## Searching crystals that contain zinc for a target volume per atom

Goal: find which of 12 crystals that contain zinc comes to a volume per atom of 18.56 Å³, within 0.60 Å³. I ran BEEF-vdW in VASP, one candidate after another. The candidates, with their known mean atomic mass:

```
candidate      structure  mean atomic mass (u)
ZnCdC2N4           P-3m1                    32
ZnGa3N4            P-43m                    41
ZnCd5Se6            P3m1                    92
Cu2ZnSnS4            I-4                    55
ZnBeGe2N4            I-4                    34
ZnCu2SnSe3S           Cm                    73
La2ZnSi             Amm2                    93
ZnS             P4_2/mnm                    49
Zn2SeS              C2/m                    60
TiZnO3               R3c                    32
ZnSe           rock salt                    72
ZnCu2GeTe2Se2         P1                    85
```

Among crystals that contain zinc, a higher mean atomic mass has mostly gone with a larger volume per atom in earlier results, so I let that guide which candidate to try.

1. For La2ZnSi, the first one I calculated, the volume per atom is 26.80 Å³.
2. To bring the value down I chose Zn2SeS, with a lower mean atomic mass (60 u). It gives 18.58 Å³.

That is close enough to 18.56 Å³, so the search ends with this crystal.